## The minimum direct gap of MgS (rock salt) as a function of biaxial strain in the (001) plane

The aim here is to find the biaxial strain in the (001) plane at which the minimum direct gap of MgS (rock salt) reaches 3.87 eV, within 0.02 eV. The calculations use WC in FLEUR. Before these calculations, the structures were relaxed with a different method, PBEsol. Only the settings -2, -1, 0, +1 and +2 % were available for the calculations.

The first run, at +1 %, gives 3.58 eV.

Since the value is too low and one run leaves the direction open, we add a run at 0 %, giving 3.72 eV.

Going by a straight line through the last two runs, the target lies at about -1.1 %. So the next run is at -1 %, the nearest possible setting, which gives 3.79 eV.

A linear estimate from the last two runs puts the target near -2.1 %, so we run at -2 %, the closest setting available, and get 3.87 eV.

The result is within the tolerance, so the search is complete after four runs in total.